## Biaxial strain in the (001) plane needed for a given strain normal to the plane in VC (rock salt)

We look for the biaxial strain in the (001) plane that brings the strain normal to the plane of VC (rock salt) to -0.73 %, within 0.08 %, using LDA calculations in GPAW. The accessible settings are limited to -2, -1, +1 and +2 %.

At +1 % the first run gives -0.39 %. So far the value is too high, and a crystal that is stretched in a plane usually gets thinner across it. Hence the next run uses +2 %. Result: -0.78 %. The target -0.73 % is met within the tolerance, and the search ends. Interpolating between the runs gives about +1.87 % for exactly -0.73 %.